# Selection from crystals of space group C222 by volume per atom

Which of 10 crystals of space group C222 has a volume per atom of 17.387 Å³, within 0.500 Å³, is examined here with r2SCAN+rVV10 in the unnamed code, the volume per atom being calculated for one candidate at a time.

Each candidate's mean atomic mass, already known, is given in the table below.

```
candidate      mean atomic mass (u)
ZrSi2O6                          27
Si2SnO6                          30
AuPdSn8                         125
Ge2SnO6                          40
Sr2TiTaNi2As4                    82
Ge2CO6                           28
Mg2CdHg2Te5                     120
Si2GeO6                          25
TiGe2O6                          32
ZrTi3O8                          30
```

In earlier results for crystals of space group C222, crystals with a higher mean atomic mass were mostly found to have a larger volume per atom, and this was taken into account in choosing the next candidate. The first crystal examined is Ge2CO6, and its volume per atom is 12.898 Å³. The result lies below the target. Accordingly, Ge2SnO6, whose mean atomic mass of 40 u is higher, is calculated next and gives 18.098 Å³. A straight line through the last two results places the target at a mean atomic mass of about 38 u. Of the remaining candidates, TiGe2O6 comes nearest (32 u) and gives 17.480 Å³. This crystal meets the target within the tolerance and is thus the one being looked for.